Using r2SCAN in GPAW 26.7.0, we look for the pressure at which Sn2TeS3 (C2) has a band gap of 1.580 eV, give or take 0.010 eV. The settings we can compute are limited to 0, 0.5, 1 and 1.5 GPa.

The first run, at 0 GPa, gives 1.831 eV. A first run at the outermost setting gave a value that was too high. The only way to go from there is toward the other end, so we tried 0.5 GPa next and got 1.751 eV. From a straight line through the two latest points, the target should lie near 1.57 GPa. At 1.5 GPa, the nearest available setting, we get 1.583 eV. This meets the target of 1.580 eV within the tolerance, so no further runs are needed.